To find which of 11 crystals that contain caesium reaches a minimum direct gap of 6.43 eV within 0.10 eV, calculations with PBE0 in VASP are made candidate by candidate. Prior to the calculations, PBEsol was used to relax the crystal structures. For every candidate the mean atomic mass is already known, as listed below.

| candidate | structure | mean atomic mass (u) |
|---|---|---|
| Cs2PtCl6 | Fm-3m | 75 |
| Cs2LiVO4 | Cmc2_1 | 48 |
| CsRbZrF6 | P3m1 | 47 |
| CsRbTlBiCl6 | F-43m | 84 |
| Cs2GaInSe4 | I-42m | 96 |
| CsPbCl3 | I4/mcm | 89 |
| Cs2GaCuCl6 | P-3m1 | 61 |
| CsRbScTlCl6 | F-43m | 68 |
| Cs2TiCl6 | Fm-3m | 58 |
| CsAgPb2I6 | P4/mmm | 142 |
| CsCuO | Cmcm | 71 |

Among crystals that contain caesium, a higher mean atomic mass has mostly gone with a smaller minimum direct gap in earlier results, and this guides the search.

The search starts with Cs2PtCl6, which gives 4.22 eV. Since the result is too low, the next candidate has a lower mean atomic mass. This is Cs2LiVO4, at 48 u, and it gives 6.39 eV. The crystal thus meets the target within the tolerance, and the search ended.